Band gap of SiC (R3m) and the biaxial strain in the (0001) plane required for a given value

The task is to find the biaxial strain in the (0001) plane at which SiC (R3m) has a band gap of 1.751 eV, to within 0.020 eV. The answer is sought through PBE calculations in VASP. Only the settings 0, +1.5, +3 and +4.5 % may be used for the runs.

The first calculation, at +1.5 %, yields 1.923 eV. With the value too high and only one run available, the direction is unknown, and a second run at +3 % returns 1.815 eV. Linear estimation from the last two runs suggests +3.9 %. Taking the nearest available setting, +4.5 %, one obtains 1.702 eV. No available setting meets the target. Settings +3 % and +4.5 % are adjacent and bracket 1.751 eV, yet both miss it by more than the tolerance. The nearer result, 1.702 eV, comes from +4.5 %, and a straight line between the two results crosses the target at roughly +3.8 %.

Table of runs, in order of execution:

| strain (%) | band gap (eV) |
|---|---|
| 1.5 | 1.923 |
| 3 | 1.815 |
| 4.5 | 1.702 |